The mean nearest-neighbour distance of Ba2TiTaO6 (P4/mmm) as a function of the biaxial strain in the (001) plane

For Ba2TiTaO6 (P4/mmm), we look for the biaxial strain in the (001) plane that brings the mean nearest-neighbour distance to 2.1601 Å, allowing a tolerance of 0.0020 Å. Each run is a vdW-DF-cx calculation in SIESTA 5.4.2. For this question, results are available only for -2.25, -1.5, -0.75 and 0 %.

Our starting point is 0 %. There the result is 2.1710 Å. We know that stretching a crystal usually moves its atoms apart. With the current value too high, this points to -1.5 % as the next setting, and the run there gives 2.1553 Å. A straight line through the last two runs reaches the target at about -1.04 %. The nearest setting available is -0.75 %, which gives 2.1638 Å. Since the neighbouring settings -1.5 % and -0.75 % give results on either side of the target of 2.1601 Å, and both fall outside the tolerance, the search cannot succeed with the settings available. The nearer result belongs to -0.75 %, at 2.1638 Å. Linear interpolation between the two suggests a setting of about -1.08 %.